Which pressure gives TiNiGe (Pnma) a lattice parameter c of 6.935 Å, within 0.004 Å? Runs with LDA in VASP settle it. Calculations can be done at 0, 3, 6 and 9 GPa and at no other setting.

At 6 GPa the result is 6.962 Å. The value so far is too high. Since pressure usually shortens the lattice parameters, the next setting is 9 GPa. It gives 6.935 Å. This is within the tolerance of the target, so the search ends.